We determine, with PET-OMat-S+D3(BJ) calculations in UPET 0.3.1, the biaxial strain in the (0001) plane that brings the volume per atom of In2SbI (P6_3mc) to 39.421 Å³ within 0.090 Å³. The available settings are limited to -1, 0, +1 and +2 %.

The search begins at 0 %, with a result of 40.037 Å³.

Given that stretching a crystal usually gives it more volume and that the present value is too high, the next run uses −1 %. Its result is 39.405 Å³. With this result inside the tolerance, the search is complete after two runs.